Determination of the share of Ni replaced by Al required for a target volume per atom in NiCuO2 (R-3m)

For NiCuO2 (R-3m), the share of Ni replaced by Al required to bring the volume per atom to 9.89 Å³, within 0.02 Å³, was established by a series of r2SCAN calculations with the unnamed code. Only the settings 0, 33.3, 66.7 and 100 % could be sampled in the calculations.

At 0 %, a value of 10.32 Å³ was obtained. The first run sat at the edge of the available settings and exceeded the target. The search therefore moved inward to 33.3 %, where the result was 10.19 Å³.

The result moved toward the target without reaching it. A run at 66.7 %, further in the same direction, gave 10.10 Å³. A further step in the same direction was taken to 100 %, because the previous one had fallen short. This gave 9.90 Å³. With this value, the target is reproduced within the tolerance, and the search was terminated.